Choosing the share of S replaced by Se for a target Debye temperature in K2S (antifluorite)

Our goal here: a Debye temperature of 216.87 K for K2S (antifluorite), within 3.00 K, by choosing the right share of S replaced by Se. All runs are done with PET-OMAD-S in UPET 0.3.1. The available settings are 0, 25, 50, 75 and 100 %. Nothing in between can be computed.

Our starting point is 25 %, with a result of 230.02 K. That is too high. One run does not tell us which way to go, so we make a second run at 50 %, which gives 215.74 K. That falls within the tolerance, so the search is finished. For the record, interpolation between runs gives about 48.0 % for exactly 216.87 K.